The density of states near the Fermi level of 11 crystals that contain germanium is to be calculated with PBE+D3(BJ) in CP2K, one candidate at a time, until one meets 0.141 states/eV per atom within 0.007 states/eV per atom. The calculations start from structures that had already been relaxed with PBEsol. The table below gives the known mean atomic mass of each candidate.

```
candidate          mean atomic mass (u)
Ge2Sn (C2/m)                       88.0
Si2Ge3C (Imm2)                     47.7
Si2GeC (Pmn2_1)                    35.2
Si2GeC (P6_3mc)                    35.2
Ge3Sn (C2/m)                       84.1
Si5GeC2 (R3m)                      29.6
Si2GeC (P3m1)                      35.2
Si2Ge2C (R3m)                      42.7
Ge5Sn (Imm2)                       80.3
Si2GeSnC2 (P3m1)                   45.3
Si4Ge2SnC3 (P3m1)                  41.2
```

For crystals that contain germanium, earlier results indicate that the density of states near the Fermi level is mostly lower where the mean atomic mass is higher, and the search made use of this.

We begin with Si5GeC2, which gives 0.229 states/eV per atom.

With the result too high, the search moves to Si2GeSnC2, whose mean atomic mass of 45.3 u is higher, and obtains 0.119 states/eV per atom.

From the last two results, a linear estimate suggests a mean atomic mass of about 42.2 u. Among the remaining crystals, Si2Ge2C (42.7 u) lies nearest and gives 0.141 states/eV per atom.

Its value matches the target of 0.141 states/eV per atom within the tolerance, so this crystal is the one the search was looking for.